We want to know at which biaxial strain in the (0001) plane the density of Mg2Zn3Hg3S8 (P3m1) comes to 4.954 g/cm³, give or take 0.010 g/cm³. The calculations were done with MACE-MPA-0 in MACE 0.3.16. Keep in mind that we can run it at -2, -1, 0, +1 and +2 %, and at no other setting.

The first run, at 0 %, gave 4.893 g/cm³. The value so far is too low. Since stretching a crystal usually lowers its density, the next setting belongs on the side that corrects this, so I tried -2 %, which gives 5.015 g/cm³. Drawing a straight line through the last two results puts the target at roughly -1.0 %. The closest setting I could use was -1 %, and it gave 4.953 g/cm³. That meets the target within the tolerance, so there was no need to go further. In all, the search used three runs.